### Finding the right strain along [010] under uniaxial stress for a chosen volume per atom in SiO2 (C222_1)

The task is to find the strain along [010] under uniaxial stress at which SiO2 (C222_1) has a volume per atom of 15.63 Å³, within 0.02 Å³, using PBEsol calculations in VASP 6.6.1. The calculations can only be run at a fixed set of settings: 0, +1.5, +3 and +4.5 %.

To begin with, a calculation at +1.5 % yields 15.53 Å³. The result so far is too low, and physics points the way: stretching a crystal usually gives it more volume. Moving accordingly to +3 % gives 15.64 Å³. That meets the target within the tolerance, so no further runs are needed. Interpolated between the calculated points, the setting for exactly 15.63 Å³ comes to about +2.86 %.